Among 12 crystals of the Cu3Au type, I am looking for one with a Fermi velocity of 3.252 ×10⁵ m/s, within 0.300 ×10⁵ m/s. I calculate the Fermi velocity one candidate at a time with PBE in SIESTA 5.4.2. For the structures I used geometries previously relaxed with PBEsol. Here is the mean atomic mass of every candidate, known in advance.

| candidate | mean atomic mass (u) |
|---|---|
| FeCu3 | 61.62 |
| ZnPt3 | 162.66 |
| Fe3Ni | 56.56 |
| Mn3Ge | 59.36 |
| TaCo3 | 89.44 |
| Co3Mo | 68.19 |
| InAg3 | 109.61 |
| TiRh3 | 89.15 |
| YPt3 | 168.54 |
| AlNi3 | 50.77 |
| CuAu3 | 163.61 |
| Co3Au | 93.44 |

To choose the next candidate, I relied on earlier results for crystals of the Cu3Au type: in these, a higher mean atomic mass mostly comes with a higher Fermi velocity.

The first candidate is TaCo3, with a Fermi velocity of 2.557 ×10⁵ m/s. Since the result is too low, I moved to Co3Au, whose mean atomic mass is higher at 93.44 u. The result is 3.445 ×10⁵ m/s. This crystal is the one that matches the target of 3.252 ×10⁵ m/s, so the search is complete.